This section describes a search for the biaxial strain in the (001) plane at which the calculated in-plane stress of FeNi (P4/mmm) equals 5.999 GPa within 0.600 GPa. All runs used PBEsol as implemented in VASP 6.6.1. Runs are available at -2, -1, +1 and +2 % and at no other settings.

At −2 %, the calculated value is −5.453 GPa.
Given that more stretching needs more tensile stress, and that the value found so far is too low, the search continues at +1 %. The result there is 2.803 GPa.
A linear estimate based on the last two points places the target near +2.2 %. We therefore ran at +2 %, the closest setting available, and obtained 5.688 GPa.
This lies within the tolerance, and the search ends here.